We set out to find which of 11 crystals that contain oxygen has a mean nearest-neighbour distance of 2.158 Å, within 0.010 Å, calculating the mean nearest-neighbour distance with LDA in SIESTA for one candidate at a time.

The following table lists the candidates together with their mean atomic mass, known in advance.

```
candidate,mean atomic mass (u)
SrSbNO2 (I4/mcm),51.08
Al2Ge2O5 (P-3m1),31.02
ReO3 (P6_322),58.55
HfZn4SiO8 (I-4),42.58
TiWO5 (Amm2),44.53
MgCdSn2O4 (Pm),54.77
TaSO (Cmmm),76.34
Ga2Ge2O5 (P-3m1),40.52
Ba4Bi2O (I4/mmm),140.47
MgO (zinc blende),20.15
BiO2 (I4_1/amd),80.33
```

Earlier results for crystals that contain oxygen show that those with a higher mean atomic mass mostly also have a larger mean nearest-neighbour distance, and this was used to guide the choice of candidates.

Our starting point was MgCdSn2O4, for which the calculation gave 2.070 Å. As that fell short of the target, ReO3 followed, a crystal with a higher mean atomic mass (58.55 u), and it gave 1.877 Å. Contrary to the trend we had relied on, ReO3 moved the result away from the target, which tells us that more than the mean atomic mass is at work. We went on with the search. With the value below the target, we moved to BiO2, whose mean atomic mass of 80.33 u is higher, and found 2.234 Å. Following a straight line through the previous two results, we looked for a mean atomic mass near 75.69 u. The best match left was TaSO, with 76.34 u, and it gave 2.154 Å. This is the crystal that was sought, so the search ended here after four runs.